**Finding a crystal of a chosen ionisation energy among films with (11-20) faces**

The 12 candidates are films with (11-20) faces, and the aim is an ionisation energy of 6.0 eV within 0.1 eV. Calculations use rev-vdW-DF2 in VASP, one candidate per run. The geometries used here come from an earlier relaxation with PBE. Earlier calculations give the following values of band gap for the candidates.

```
candidate	crystal structure	film	band gap (eV)
Al4BiSbAs2(11-20)	R3m	10.7 Å	0.39
GeTe(11-20)	–	13 Å, Ge at the surface	0.65
SiGe2Sn(11-20)	R3m	8.3 Å, H-capped	0.88
CaCuP(11-20)	P6_3/mmc	8.1 Å	0.66
Cd3SeS2(11-20)	P3m1	8.5 Å	1.44
Cs6IClO2(11-20)	P-6m2	16.2 Å	1.01
AlIn2AsP2(11-20)	P3m1	4.2 Å	1.83
Mg2GeSe3(11-20)	P-3m1	7.9 Å	1.21
ZnCd2Te3(11-20)	P3m1	6.9 Å	1.40
In2CS(11-20)	R3m	7.7 Å	0.51
CaHfPN(11-20)	R3m	7.0 Å	0.89
InAs(11-20)	wurtzite	8.7 Å	0.89
```

The choice was guided by earlier results for films with (11-20) faces: where the band gap is larger, the ionisation energy is mostly higher as well. SiGe2Sn(11-20) is calculated first. Its ionisation energy comes out as 4.7 eV. Below target, so the next candidate has a larger band gap: Cd3SeS2(11-20) at 1.44 eV, giving 6.1 eV. This crystal meets the target. The search was completed in two runs.